Using HSE06@PBE in GPAW, we calculate the band gap of 12 crystals of space group R3m one at a time until one reaches 3.8 eV, within 0.2 eV. The structures come from an earlier relaxation with r2SCAN.

The mean atomic mass is known for all candidates. The table collects it.

| candidate | mean atomic mass (u) |
|---|---|
| CsRb3Li2In2Cl12 | 53 |
| GaAlAs2 | 62 |
| Mg2TeSe | 64 |
| AlGaAsP | 51 |
| CsClO3 | 43 |
| Al2O3 | 20 |
| GaAlP2 | 40 |
| ZrGeC2 | 47 |
| GaAlSb2 | 85 |
| Rb2IBrO6 | 47 |
| GaInO3 | 47 |
| RbSe3Cl | 72 |

For crystals of space group R3m, earlier results link a higher mean atomic mass to a smaller band gap in most cases. We let this steer the search. We begin the search with ZrGeC2 and obtain 2.0 eV. Since the value lies below the target, we move to a lower mean atomic mass and take GaAlP2, at 40 u. It yields 2.3 eV. That is too low, so we turn to a crystal with a lower mean atomic mass: Al2O3, with 20 u. It gives 6.1 eV. With a target of 3.8 eV, the results and the search rule bound the mean atomic mass below by 20 u and above by 40 u. No untried candidate lies within these bounds, so the search stops after three runs without a result. The closest result is that of GaAlP2, 2.3 eV.